# Control of the Fermi velocity of TiAl3 (I4/mmm) by pressure

The target is a Fermi velocity of 4.66 ×10⁵ m/s ± 0.01 ×10⁵ m/s for TiAl3 (I4/mmm). The required pressure is found from WC runs in FLEUR. All crystal structures had been relaxed with PBEsol prior to these calculations. Calculations are available only at 0, 3, 6 and 9 GPa.

We begin at 3 GPa and obtain 4.68 ×10⁵ m/s. This is too high, and one run does not show the direction, so a second run follows at 9 GPa. It gives 4.77 ×10⁵ m/s.

The last step moved the wrong way. The next run, at 0 GPa, gives 4.63 ×10⁵ m/s. Between the adjacent settings 0 GPa and 3 GPa, the result crosses the target of 4.66 ×10⁵ m/s without either falling within tolerance. 3 GPa is closest, with 4.68 ×10⁵ m/s. Linear interpolation gives about 1.8 GPa.

All runs described above are listed below in the order performed.

| pressure (GPa) | mean Fermi velocity (×10⁵ m/s) |
|---|---|
| 3 | 4.68 |
| 9 | 4.77 |
| 0 | 4.63 |